Among 11 crystals of four elements, we seek a band gap of 2.287 eV, allowing a deviation of 0.100 eV. Calculations with PBE in the unnamed code proceed one candidate at a time.

Earlier calculations give the mean nearest-neighbour distance of each candidate, as the following table lists.

| candidate | structure | mean nearest-neighbour distance (Å) |
|---|---|---|
| Al3Ga2Sb2N3 | R3m | 2.11 |
| BaSr3Sn4O12 | P-42m | 2.20 |
| In4SbAsP2 | Amm2 | 2.64 |
| TiCo3Ru3Mo | Pm | 2.58 |
| LaNi2SiPb | I4mm | 2.54 |
| ZrTi2Pb3O9 | Cmm2 | 2.02 |
| YAlIn2N4 | Cm | 2.06 |
| Ba2ZrTiO6 | Amm2 | 2.13 |
| Si4GeC3O16 | C2 | 1.48 |
| Al6CoNiRu | P3m1 | 2.46 |
| RbKNiO2 | Cmcm | 2.15 |

The choice of the next candidate follows a trend seen in earlier results for crystals of four elements: a larger mean nearest-neighbour distance mostly comes with a smaller band gap.

The search starts with TiCo3Ru3Mo. Its band gap is 0.000 eV.

Too low a value calls for a smaller mean nearest-neighbour distance. With 2.11 Å, Al3Ga2Sb2N3 fits, and its calculation yields 0.000 eV.

We are below the target and move to Si4GeC3O16, whose mean nearest-neighbour distance of 1.48 Å is smaller. This gives 5.149 eV.

This result is too high, so we turn to a crystal with a larger mean nearest-neighbour distance: YAlIn2N4, whose mean nearest-neighbour distance is 2.06 Å. It gives 0.677 eV.

The value lies below the target. We therefore choose ZrTi2Pb3O9, with a smaller mean nearest-neighbour distance of 2.02 Å, and obtain 2.224 eV.

The crystal therefore satisfies the condition, and the search stops here.